Aim of this experiment: find the pressure that brings the lattice parameter c of RbNaO (P4/nmm) to 6.421 Å (tolerance 0.009 Å). Method: PBEsol, as implemented in Quantum ESPRESSO. In this protocol, the allowed settings are fixed to 0, 1.5, 3 and 6 GPa. Intermediate settings cannot be run.

The first run, at 6 GPa, gives 6.243 Å. Known from physics: pressure usually shortens the lattice parameters. With the current value too low, the search moves to 1.5 GPa and obtains 6.371 Å. The last two runs, joined by a straight line, point to roughly -0.3 GPa. At 0 GPa, the nearest setting available, the result is 6.423 Å. This lies within the tolerance around the target of 6.421 Å, so the search ends after three runs.